A crystal with a minimum direct gap of 2.26 eV, within 0.04 eV, was searched for among 10 crystals that contain arsenic. To this end, the minimum direct gap was computed with the unnamed code, using r2SCAN0, for one candidate at a time. The crystal structures had been relaxed beforehand with r2SCAN. The table below summarizes the mean atomic mass of the candidates, which was known prior to the search.

```
candidate    structure  mean atomic mass (u)
RbMg2AsSe        I-4m2                    58
Ga5AsP3N          Imm2                    53
Al2In2SbAs3       Amm2                    79
B5SbAsP3           R3m                    34
Ga5SbAsP3          R3m                    64
Al2In2BiAs3       Amm2                    90
AlInBAs3            Cm                    63
GaInAs2           P3m1                    84
RbCa2AsSe        I-4m2                    64
RbZn2AsSe        I-4m2                    74
```

For crystals that contain arsenic, earlier results indicate that the minimum direct gap is mostly smaller when the mean atomic mass is higher. This relation was applied in selecting the candidates. Initially, B5SbAsP3 was calculated, and its minimum direct gap was found to be 3.08 eV. The result lay above the target. Accordingly, a candidate with a higher mean atomic mass was selected, namely RbMg2AsSe (58 u), which gave 2.25 eV. Since this result lies within the tolerance, the search was concluded with this crystal.